## Worked example: choosing from crystals of space group P4/mmm by effective electron mass

The task is to find, among 13 crystals of space group P4/mmm, a crystal whose effective electron mass is 0.42 mₑ within 0.01 mₑ. Each candidate is calculated in turn with LDA, using the unnamed code. The table below gives the band gap of each candidate, taken from earlier calculations.

| candidate | band gap (eV) |
|---|---|
| LaYAl2O6 | 3.14 |
| LuAl2BiO6 | 2.47 |
| SrCaSn2O6 | 1.87 |
| SrSn2PbO6 | 1.71 |
| CaSn2PbO6 | 1.89 |
| LuSc2BiO6 | 1.30 |
| ScAl2BiO6 | 2.00 |
| CsPbBrCl2 | 1.24 |
| LaAl2BiO6 | 3.05 |
| CsPbBr2Cl | 1.21 |
| SrCaZr2O6 | 3.31 |
| LaLuAl2O6 | 3.18 |
| Zr3SiO8 | 0.69 |

Previous results for crystals of space group P4/mmm suggest that a larger band gap generally accompanies a larger effective electron mass. The choice of candidate is guided by this.

The first candidate is SrCaSn2O6, whose effective electron mass comes out at 0.23 mₑ. The result is below the target. The next candidate should have a larger band gap, and LaYAl2O6, at 3.14 eV, gives 0.49 mₑ. A linear estimate from the last two results points to a band gap of roughly 2.80 eV. Among those not yet tried, LaAl2BiO6 lies nearest with 3.05 eV, and we obtain 0.42 mₑ. With this result we have found the crystal sought, and the search ends.